Finding the pressure that gives TiSe2 (CdI2 type) the lattice parameter c we want

Suppose we want the lattice parameter c of TiSe2 (CdI2 type) to be 5.758 Å, give or take 0.010 Å. What pressure is needed? Calculations with PBE+D3(BJ), using GPAW, will tell us. You cannot pick any setting you like, though. A run can be carried out at 0, 1, 2 and 4 GPa only.

A first run at 2 GPa returns 5.737 Å. So far the value is too low. Since pressure usually shortens the lattice parameters, the next setting to try is 0 GPa, which gives 5.850 Å. The target lies between the results at 0 GPa and 2 GPa, so we try 1 GPa, which lies between them. It gives 5.786 Å. The settings 1 GPa and 2 GPa are neighbours, and the target of 5.758 Å lies between their results, but neither result is within the tolerance. The closest is 2 GPa, with 5.737 Å. A straight line between the two results would reach the target at about 1.6 GPa.

Here, in order, is the full list of runs that we have just worked through.

```
pressure (GPa)  c (Å)
2               5.737
0               5.850
1               5.786
```